Calculations with PET-OMAD-S in UPET are used to determine the strain along [001] under uniaxial stress at which the volume per atom of LaAuBiSb (Pmm2) equals 25.97 Å³, within 0.01 Å³. It is assumed that runs are possible at -3, -2, -1 and 0 % and at no other settings.

A first run is made at 0 %, and a value of 26.11 Å³ is obtained.

It is known that stretching a crystal usually gives it more volume. With the current value too high, the setting is therefore moved to −2 %, and 25.97 Å³ is obtained. This is within the tolerance, and the search is ended.